A target Debye temperature of 162.5 K, with a tolerance of 1.0 K, is set for CdTe (zinc blende). The required share of Te replaced by Se is located by calculations with PBE in VASP 6.6.1. Calculations can be carried out at 0, 25, 50, 75 and 100 % and at no other settings.

A first run is made at 0 % and gives 157.1 K.

The first run was made at one end of the available settings, and its value was too low. Only settings on one side remain, so 50 % was run next. It gave 166.3 K.

From a straight line through the two most recent results, the target is expected near 29 %. At 25 %, the closest available setting, 161.9 K is obtained.

This meets the target: at 25 %, a value of 161.9 K is obtained.